**Finding the pressure that gives LuNbSiGeO8 (I-4m2) a chosen minimum direct gap**

At which pressure does the minimum direct gap of LuNbSiGeO8 (I-4m2) reach 3.188 eV, within 0.008 eV? Calculations with PBE in VASP answer this. The possible settings are 0, 2, 4 and 8 GPa. Values between them were not calculated.

A first calculation at 4 GPa yields 3.119 eV. This lies below the target. To find the direction, a run at 8 GPa follows. It yields 3.191 eV. The result lies within the tolerance. No further runs were needed.